## Biaxial strain in the (100) plane needed for a given strain normal to the plane of MgZnCd2O4 (Pm)

For MgZnCd2O4 (Pm), the biaxial strain in the (100) plane is adjusted until the strain normal to the plane comes to 2.03 %, within 0.20 %. The strain normal to the plane is calculated with MACE-MPA-0 in MACE. Runs are available only at -1.6, -0.8, +0.8 and +1.6 %.

At +0.8 %, the first run gives -1.18 %.

The last result was too low. The next setting was chosen on the side indicated by a known effect. That effect is that a crystal that is stretched in a plane usually gets thinner across it. With -0.8 %, the value is 1.08 %.

A straight line through the last two runs reaches the target at about -1.47 %. The nearest available setting is -1.6 %. It gives 2.07 %.

This is within the tolerance of the target, so the search stops.